## HfWN2 (P-6m2): the shear strain between [0001] and [11-20] required for a given mean nearest-neighbour distance

The shear strain between [0001] and [11-20] at which the mean nearest-neighbour distance of HfWN2 (P-6m2) reaches 2.152 Å, within 0.002 Å, was determined by calculations with LDA in SIESTA. Calculations are restricted to the settings 0, +1.12, +2.25 and +3.38 %, and no others can be run.

At 0 %, the first run gave 2.164 Å.

Since the first run already used an extreme setting and its value came out too high, the search could only continue in one direction. The next run was made at +2.25 %, which gave 2.147 Å.

A linear estimate from the last two runs puts the target at about +1.6 %, so the nearest setting available, +1.12 %, was used next. It gave 2.155 Å.

Neither +1.12 % nor +2.25 % gives a result within the tolerance, although the target of 2.152 Å lies between their results and no available setting lies between them. The closest value, 2.155 Å, was obtained with +1.12 %. The target would be reached at about +1.5 % on a straight line between the two.